Which of the crystals of space group P-6m2 had the density we wanted

The question was which of 15 crystals of space group P-6m2 had a density of 2.2 g/cm³, within 0.2 g/cm³. We calculated the density one candidate at a time, with PET-OMAD-S+D3(BJ) in UPET. The mean atomic mass of every candidate was already known and was listed as follows.

| candidate | mean atomic mass (u) |
|---|---|
| Lu2GaInSe6 | 101 |
| InS | 73 |
| AlB5As6 | 44 |
| Sr2IBr3 | 90 |
| Mg3BiAs2P | 66 |
| AlGa3B4P4N4 | 29 |
| W3MoO8 | 65 |
| WMo3S8 | 61 |
| Mg2PCl | 29 |
| InAlN2 | 42 |
| GaBAsN | 42 |
| AlB5N6 | 14 |
| AlGa3B4As4N4 | 40 |
| Zn2BrCl3 | 53 |
| W3MoS8 | 75 |

Earlier results for crystals of space group P-6m2 showed that those with a higher mean atomic mass mostly had a higher density. We used that to guide the choice. We picked AlGa3B4P4N4 to start with, and it came out at 3.4 g/cm³. Since the result was above the target, we moved to a lower mean atomic mass and took AlB5N6 (14 u), which gave 2.3 g/cm³. That result met the target, and we were done after two runs.